Searching among crystals that contain iron for a target density

For a set of 15 crystals that contain iron, the task is to find one with a density of 4.07 g/cm³, within 0.30 g/cm³. Candidates are calculated one by one with PET-OMat-S in UPET.

The candidates and their known mean atomic masses are listed in the table.

| candidate | mean atomic mass (u) |
|---|---|
| CrFeO3 (R3c) | 31 |
| Fe2CoAg (Pmmm) | 70 |
| Ti2Fe4SnC (P4/mmm) | 56 |
| VFe (CsCl type) | 53 |
| Fe3NiP (Pm-3m) | 51 |
| LaCeFe2Ge2 (P4mm) | 89 |
| FeCoNiPt (Pm) | 92 |
| MnFe6CoPt2 (P4mm) | 84 |
| TiV2Fe3 (P-3m1) | 53 |
| FeNi2Sb (Heusler) | 74 |
| MnFe2Co (R3m) | 56 |
| Sc2AlFeO6 (R3) | 27 |
| TiFe2RuO6 (R3) | 36 |
| LaFeRu2O6 (R3) | 49 |
| TiFe2Sn (Heusler) | 70 |

Among crystals that contain iron, a higher mean atomic mass has mostly come with a higher density in earlier results. The search used this to decide which candidate to try.

For the first candidate, TiFe2Sn, the result is 8.37 g/cm³.

The result is above the target, so we choose a crystal with a lower mean atomic mass, namely Sc2AlFeO6 (27 u). It gives 4.19 g/cm³.

This crystal meets the target within the tolerance, which ended the search after two runs.